Identifying, among crystals that contain bismuth, a crystal of given volume per atom

Among 14 crystals that contain bismuth, one with a volume per atom of 29.002 Å³ to within 0.500 Å³ is sought. Candidates are calculated one after another, using PBE+D3(BJ) in VASP.

The table below gives the known mean atomic mass of every candidate.

| candidate | structure | mean atomic mass (u) |
|---|---|---|
| LiBiSO | P4/nmm | 66.0 |
| BiSbPI | P3m1 | 122.2 |
| Bi3SbTe3Se3 | Cm | 136.8 |
| Bi2TeSe | P3m1 | 156.1 |
| AuBiSe2 | P3m1 | 141.0 |
| Bi2Te2Se | C2/m | 150.4 |
| BiSbI6 | R-3 | 136.5 |
| Bi2SeO2 | R-3m | 105.8 |
| Zn3Bi2S2Cl8 | C2/m | 64.1 |
| BiSbSeS2 | R3m | 94.8 |
| ScBi2SbTe6 | Cm | 135.0 |
| Bi4TeSe2S3 | Cm | 121.8 |
| Bi3Sb3Te6SeS2 | Cm | 126.7 |
| Al2BiAs | P-4m2 | 84.5 |

Among crystals that contain bismuth, a higher mean atomic mass has in earlier results mostly gone with a larger volume per atom, and the choice is made accordingly.

The first calculation, for Bi3SbTe3Se3, gives 30.501 Å³. With the value too high, the next choice is Bi3Sb3Te6SeS2, whose mean atomic mass of 126.7 u is lower. The calculation gives 30.012 Å³. The last two results, taken on a straight line, reach the target at a mean atomic mass of approximately 105.8 u. The candidate closest to this value is Bi2SeO2 (105.8 u), for which the result is 20.205 Å³. A straight line through the last two results places the target at a mean atomic mass of about 124.5 u. Of the remaining candidates, BiSbPI comes closest, at 122.2 u, and gives 28.861 Å³. With this result the target of 29.002 Å³ is met within the tolerance, and the search among the crystals ends here.